Screening of crystals that contain fluorine for a specified minimum direct gap

The task is to find which of 13 crystals that contain fluorine has a minimum direct gap of 4.2 eV, to within 0.2 eV. The minimum direct gap is calculated for one candidate at a time with HSE06@PBE in GPAW 26.7.0. The crystal structures were relaxed beforehand with PBE+D3(BJ). The candidates and their known mean atomic masses are listed below.

| candidate | mean atomic mass (u) |
|---|---|
| CdF2 (P-3m1) | 50.14 |
| AgAsNF (R3m) | 53.95 |
| CdPtF6 (R-3m) | 52.68 |
| HfBr2F2 (Cmmm) | 75.26 |
| SrCaF4 (P4/nmm) | 33.95 |
| TaBiF8 (Cmmm) | 54.19 |
| TaAsF8 (Cmmm) | 40.79 |
| TaSbF8 (Cmmm) | 45.47 |
| BaSnF4 (P4/nmm) | 55.34 |
| CaClF (P3m1) | 31.51 |
| SnF4 (I4/mmm) | 38.94 |
| AuBiF4 (Cmmm) | 80.32 |
| PF5 (I4/m) | 20.99 |

Past results for crystals that contain fluorine suggest that a higher mean atomic mass mostly means a smaller minimum direct gap, and this is used to guide the search.

Starting with BaSnF4, the minimum direct gap comes out at 4.5 eV. The value exceeds the target. We therefore moved to HfBr2F2, whose mean atomic mass is higher at 75.26 u, and obtained 4.1 eV. This is the crystal sought, and the search ends after two runs.